### GaBSbP (P3m1): adjusting the pressure to reach a set density

Problem: at which pressure does the density of GaBSbP (P3m1) reach 5.41 g/cm³, within 0.01 g/cm³? We answer this with PBEsol calculations in Quantum ESPRESSO. Calculations are available only at the following settings: 0, 1.5, 3 and 6 GPa.

We begin at 1.5 GPa and obtain 5.20 g/cm³. The value so far is too low. Because pressure raises the density, the next setting should lie on the side this indicates, so we try 6 GPa. It gives 5.41 g/cm³. Since this result is within the tolerance of the target, no further run is needed.